At which share of Al replaced by Ga does the band gap of Al2O3 (R-3c) reach 6.1 eV, within 0.2 eV? This is answered here by calculations with PBEsol+D3(BJ) in Quantum ESPRESSO 7.5. All geometries had been relaxed with PBEsol prior to the calculations reported here. For reference, the available settings are 0, 25, 50, 75 and 100 %, and no others.

The first run, at 25 %, gives 4.8 eV.

The first value falls short of the target. A second run at 75 % shows the direction of change and gives 3.4 eV.

The target lies the other way. A run at 0 % gives 6.1 eV.

After three runs, the answer is 0 %, where the value is 6.1 eV, in agreement with the target of 6.1 eV.